## Tuning the volume per atom of AlGaB2N4 (Amm2) by strain along [001] under uniaxial stress

We search for the strain along [001] under uniaxial stress at which the volume per atom of AlGaB2N4 (Amm2) reaches 8.32 Å³ within 0.01 Å³, computing each run with r2SCAN in VASP 6.6.1. We restrict the calculations to the settings -2, -1, 0, +1 and +2 %, since the setup admits no others.

We start at −1 % and obtain 8.21 Å³. So far the value is too low. We know that stretching a crystal usually gives it more volume. The next run therefore uses 0 % and returns 8.25 Å³. A linear estimate from the last two runs places the target near +1.8 %. We run at +2 %, the closest setting available, and obtain 8.32 Å³. That meets the tolerance, so no further run is needed.